Search over biaxial strain in the (110) plane for GeO2 (P4_12_12), target density 4.086 g/cm³ within 0.008 g/cm³, using PBE+D3(BJ) in CP2K 2026.2. The settings are limited to -1.6, -0.8, 0, +0.8 and +1.6 %.

At 0 % the result is 4.048 g/cm³. Because stretching a crystal usually lowers its density and the current value is too low, −0.8 % is tried next. It gives 4.082 g/cm³. This is within tolerance, and the search ends after two runs.